# Screening crystals that contain hydrogen by minimum direct gap

We search 10 crystals that contain hydrogen for a minimum direct gap of 6.6 eV within 0.2 eV, computing one candidate at a time with G0W0@PBE in ABINIT 10.8.3. A separate PBEsol relaxation fixed the crystal structures before this step.

You start from the known mean atomic masses of the candidates, listed below.

| candidate | structure | mean atomic mass (u) |
|---|---|---|
| KCuH2O2 | Pm | 22.8 |
| Ca2HN | P-3m1 | 23.8 |
| CuH | wurtzite | 32.3 |
| LiSrH3 | cubic perovskite | 19.5 |
| MgH2 | rutile | 8.8 |
| SrHF | half-Heusler | 35.9 |
| SrGaSiH | P3m1 | 46.6 |
| SrAlSiH | P3m1 | 35.9 |
| CaHF | half-Heusler | 20.0 |
| LiH | rock salt | 4.0 |

Past results for crystals that contain hydrogen guide the search. In these crystals a higher mean atomic mass mostly means a smaller minimum direct gap.

The first candidate is LiSrH3, and its minimum direct gap comes out as 4.7 eV. The result lies below the target. You move to a lower mean atomic mass and pick MgH2 (8.8 u), which yields 6.7 eV. The value is close enough to 6.6 eV, so this crystal is the answer.